## Crystals that contain tellurium: picking a crystal with the desired density of states near the Fermi level

The target is a density of states near the Fermi level of 0.64 states/eV per atom, with a tolerance of 0.02 states/eV per atom, among 11 crystals that contain tellurium. Each candidate is calculated separately with PW91 in FLEUR MaX-R8.1. Before these calculations, the structures had been relaxed with PBE. The following list gives the mean atomic mass of each candidate, known in advance.

```
candidate,mean atomic mass (u)
GaAuTe2 (R-3m),130
Hg2Sn2TeS3 (Pmmm),108
In2TeSe (P4/mmm),109
HgTe (rock salt),164
Li3TlTe3 (Pm-3m),87
InTe (rock salt),121
CdTe (rock salt),120
GaTlTe2 (R-3m),132
AlInTe2 (R-3m),99
GaTe (NiAs type),99
BiTe (rock salt),168
```

Among crystals that contain tellurium, a higher mean atomic mass has mostly gone with a higher density of states near the Fermi level in earlier results, so the next candidate is chosen accordingly. For CdTe, the first candidate, the result is 0.45 states/eV per atom. The last result lies below the target. Going to a higher mean atomic mass, the choice is GaTlTe2 with 132 u, giving 0.26 states/eV per atom. The value for GaTlTe2 went away from the target despite its mean atomic mass, so that property alone does not settle it. The search goes on from here. To bring the value up, the next candidate has a higher mean atomic mass: BiTe (168 u). The result is 0.83 states/eV per atom. From the last two results, the linear estimate is a mean atomic mass of about 156 u. Among those left, HgTe is nearest with 164 u. It gives 0.64 states/eV per atom. This is close enough to 0.64 states/eV per atom, and the search ends here after four runs.